The aim is to find the share of Li replaced by Na at which the mean nearest-neighbour distance of LiTaO3 (R-3c) reaches 2.0422 Å, to within 0.0050 Å. This is answered with PBEsol calculations in VASP. Runs may be carried out at 0, 25, 50, 75 and 100 %, and at no other settings.

A first calculation at 50 % returns 2.0211 Å.

The value is too low. With only one point there is no indication of direction, so a second run follows at 25 %, giving 2.0000 Å.

The last two points, joined by a straight line, meet the target at around 75 %. Taking the nearest available setting, 75 %, the result is 2.0437 Å.

The result is within tolerance, which concludes the search.

The runs described above are listed in the table below in the order in which they were carried out.

```
share replaced (%)  mean nearest-neighbour distance (Å)
50                                               2.0211
25                                               2.0000
75                                               2.0437
```